# Matching a required density within a set of crystals that contain aluminium

Calculations with r2SCAN in VASP 6.6.1 are used to find which of 14 crystals that contain aluminium has a density of 4.590 g/cm³, within 0.300 g/cm³. They are made for one candidate at a time. The mean atomic mass is already known for all candidates. It is listed in the following table.

| candidate | mean atomic mass (u) |
|---|---|
| Ta3Al5 (Pmmm) | 84.7 |
| AlGaIn3Sb5 (R3m) | 105.0 |
| Zr2AlC (P6_3/mmc) | 55.4 |
| AlGa4Sb5 (R3m) | 91.5 |
| TiAlPt2 (P4/mmm) | 116.3 |
| YScAl2N4 (P4/mmm) | 30.5 |
| HfTa3Al2C2 (P3m1) | 99.9 |
| AlGaB2N4 (Cm) | 21.8 |
| Sc2AlGa3N6 (P2/m) | 34.2 |
| Al2GaN3 (I-4m2) | 27.6 |
| Al12Sb2AsP9 (Cm) | 38.4 |
| TaNbAl12W2 (Pmmm) | 60.3 |
| LiAlO2 (I4_1/amd) | 16.5 |
| AlGa2In2P5 (C2) | 55.1 |

Among crystals that contain aluminium, a higher mean atomic mass has mostly gone together with a higher density in earlier results, and the search makes use of this.

First we calculate Ta3Al5, which gives 8.739 g/cm³. Too high. Following the rule of thumb, we choose Sc2AlGa3N6, whose mean atomic mass of 34.2 u is lower, and find 5.685 g/cm³. Since the value is too high, the next candidate is LiAlO2, with a lower mean atomic mass of 16.5 u. Its result is 3.544 g/cm³. Joining the last two results by a straight line, we expect the target at a mean atomic mass of about 25.1 u. Among those left, Al2GaN3 (27.6 u) is nearest and gives 4.269 g/cm³. A straight line through the last two results puts the target at a mean atomic mass of about 32.5 u. Of the remaining candidates, YScAl2N4 comes nearest, at 30.5 u, and it gives 4.559 g/cm³. Since the result is within the tolerance, the search has found its crystal.